Finding the biaxial strain in the (001) plane that gives LaAlSi (I4_1md) a chosen volume per atom

The goal is to find the biaxial strain in the (001) plane that gives LaAlSi (I4_1md) a volume per atom of 23.181 Å³, within 0.050 Å³. Calculations with PBE in VASP are used for this. The set of possible settings is -1, 0, +1 and +2 %, and no others can be run.

At 0 %, the first run gives 22.875 Å³. So far the result is too low. Since stretching a crystal usually gives it more volume, the next setting should be +2 %. The run with +2 % gives 23.548 Å³.

A straight line through the last two runs reaches the target at about +0.9 %. The nearest available setting is +1 %. It gives 23.208 Å³. This is within the tolerance. The search is complete.